## Protocol: finding a chosen maximum zone-centre phonon frequency without LO shift within a set of crystals that contain silver

Out of 11 crystals that contain silver we seek one whose maximum zone-centre phonon frequency without LO shift is 373.5 cm⁻¹ to within 10.0 cm⁻¹, computing the maximum zone-centre phonon frequency without LO shift for one candidate at a time with LDA in VASP 6.6.1. For every candidate, the mean atomic mass is known in advance:

| candidate | mean atomic mass (u) |
|---|---|
| SrAl2Ag2 (I4/mmm) | 71 |
| CdAgSb (half-Heusler) | 114 |
| AgF (rock salt) | 63 |
| ZnAg3 (Cmmm) | 97 |
| AgBiO2 (P4mm) | 87 |
| AgAuSb2 (Cmmm) | 137 |
| V3Ag (Cu3Au type) | 65 |
| MgAgSb (half-Heusler) | 85 |
| LiAlAg2 (Heusler) | 62 |
| AgGaS2 (I-42d) | 60 |
| AgAuPd2 (Cmmm) | 129 |

Earlier results for crystals that contain silver show that those with a higher mean atomic mass mostly have a lower maximum zone-centre phonon frequency without LO shift. This guides the choice of the next candidate.

Candidate 1 is CdAgSb, giving 138.8 cm⁻¹. The value is too low, so the search turns to a lower mean atomic mass: LiAlAg2, at 62 u, gives 378.2 cm⁻¹. The result matches the target of 373.5 cm⁻¹ within the tolerance, and this crystal is the one sought. The search ends after two runs.